Finding a crystal with a chosen bulk modulus among crystals of space group Fd-3m

Which of 9 crystals of space group Fd-3m has a bulk modulus of 221 GPa, within 7 GPa? To find out, we calculate the bulk modulus of one candidate after another with PET-OMAD-S in UPET. The following table lists the mean nearest-neighbour distance of each candidate, taken from earlier calculations.

\begin{tabular}{lr}
\hline
candidate & mean nearest-neighbour distance (Å) \\
\hline
Ni3S4 & 2.17 \\
Ti2C & 2.09 \\
Ge3N4 & 1.92 \\
Ge3P4 & 2.39 \\
Nb & 2.84 \\
LiZn & 2.62 \\
Ge3As4 & 2.52 \\
Pb2SeS & 2.98 \\
Ni3O4 & 1.89 \\
\hline
\end{tabular}

Earlier results for crystals of space group Fd-3m show that those with a larger mean nearest-neighbour distance mostly have a lower bulk modulus. This guides the choice of the next candidate. We start with Pb2SeS, which gives 51 GPa. That is below the target, so we choose Ni3O4, whose mean nearest-neighbour distance of 1.89 Å is smaller. It gives 221 GPa. This crystal is the one sought, and the search ends with two runs in total.